The question is at which biaxial strain in the (010) plane the volume per atom of In4Sb3P (Cm) reaches 33.025 Å³, within 0.070 Å³. I answered it with PBEsol calculations in VASP 6.6.1. Any run would have to use one of 0, +0.8, +1.6 and +2.4 %.

Starting at +1.6 %, I got 32.810 Å³. Right now the value is too low. Since stretching a crystal usually gives it more volume, I moved to +2.4 %. The value there is 33.161 Å³. So there is no setting that works. 33.025 Å³ lies between what +1.6 % and +2.4 % give, and they are adjacent. Both results are outside the tolerance. Of the two, +2.4 % is closer at 33.161 Å³. A straight-line estimate gives about +2.09 % for the target.